Question: at which biaxial strain in the (001) plane does the in-plane stress of Li2WO4 (spinel) reach 1.9 GPa, within 0.2 GPa? Calculations with SevenNet-l3i5 in SevenNet 0.13.0 answer it. The calculations can be done at -2.4, -1.2, +1.2 and +2.4 % and at no other setting.

The search begins at +1.2 %, with a result of 1.0 GPa.

Because more stretching needs more tensile stress and the current value is too low, the next setting to try is +2.4 %. This yields 1.9 GPa. At +2.4 % the value is 1.9 GPa. The target is met after two runs.